A crystal with a substitution energy of 3.42 eV, within 0.10 eV, was searched for among 10 sulfur-doped crystals. To this end, the substitution energy was computed with VASP, using r2SCAN, for one candidate at a time.

Below, the change in volume per atom known from earlier calculations is tabulated for each of the candidates.

```
candidate   crystal structure                     defect  change in volume (%)
Si3Sn3N8                  P-6  S-doped, cell of 28 atoms                   6.5
Al2GaIn2P5                R3m  S-doped, cell of 30 atoms                   0.3
TiMoP2                   Imm2  S-doped, cell of 36 atoms                   0.0
Ga3AlN4                  P3m1  S-doped, cell of 32 atoms                   4.4
Hf3NbC4                  R-3m  S-doped, cell of 32 atoms                   2.3
KFeCl4                 P2_1/c  S-doped, cell of 24 atoms                  -0.7
B5As2P3                  Imm2  S-doped, cell of 30 atoms                   0.0
Sc3AlN4                  Cmmm  S-doped, cell of 32 atoms                   3.4
Rb2Te            antifluorite  S-doped, cell of 24 atoms                  -3.3
Rb3As                P6_3/mmc  S-doped, cell of 24 atoms                  -0.3
```

For sulfur-doped crystals, earlier results indicate that the substitution energy is mostly higher when the change in volume per atom is larger. This relation was applied in selecting the candidates. Initially, S-doped TiMoP2 was calculated, and its substitution energy was found to be -0.07 eV. Since the value fell short of the target, S-doped Si3Sn3N8, with a larger change in volume per atom of 6.5 %, was calculated next, yielding 3.38 eV. This crystal is therefore the one that was sought, and the search was ended.